Which of 11 films that contain titanium has a density of states near the Fermi level of 0.77 states/eV per atom, within 0.04 states/eV per atom? The density of states near the Fermi level is calculated with PBEsol in Quantum ESPRESSO, one candidate at a time. The mean nearest-neighbour distance of each candidate is known from earlier calculations:

```
candidate,crystal structure,film,mean nearest-neighbour distance (Å)
TiAlNiRu(110),P4mm,6.4 Å,2.49
TiVSi3Ge(100),C2,8.2 Å,2.48
Ti2VN3(001),I4/mmm,12.5 Å,2.02
Hf2TiN3(001),Immm,4.7 Å,2.14
Ti2AlMo(110),Heusler,4.4 Å,2.57
TiW(100),Cmmm,4.7 Å,2.61
Ti3Au(111),Cu3Au type,7.0 Å,2.80
ZrHfTi4N6(100),C2/m,9.2 Å,2.08
Ti2Cr3Mo5(010),–,"11 Å, Ti at the surface",2.57
ZrTiSi4(110),F222,6.4 Å,2.50
TiWGe(10-10),P-62m,12.1 Å,2.54
```

Guide for the choice: in earlier results for films that contain titanium, the density of states near the Fermi level was mostly higher where the mean nearest-neighbour distance was larger.

We start with ZrTiSi4(110) and obtain 0.55 states/eV per atom. The result is below the target. We move to a larger mean nearest-neighbour distance and take TiW(100) (2.61 Å), which gives 1.07 states/eV per atom. A straight line through the last two results puts the target at a mean nearest-neighbour distance of about 2.55 Å. Nearest among the rest is TiWGe(10-10) (2.54 Å), which gives 0.78 states/eV per atom. This is the crystal that was looked for. Total: three runs.